Setting the mean nearest-neighbour distance of ThSbTe (P4/nmm) by biaxial strain in the (001) plane

For ThSbTe (P4/nmm), we look for the biaxial strain in the (001) plane that brings the mean nearest-neighbour distance to 3.224 Å, to within 0.002 Å, using PBEsol calculations in the unnamed plane-wave code. For this, the options are 0, +0.5, +1 and +1.5 %, with nothing outside that list.

At +0.5 %, the first result is 3.197 Å.

The current value is too low. It is known that stretching a crystal usually moves its atoms apart, so +1.5 % is the sensible next setting. It gives 3.223 Å. This is close enough to 3.224 Å, and the search ends.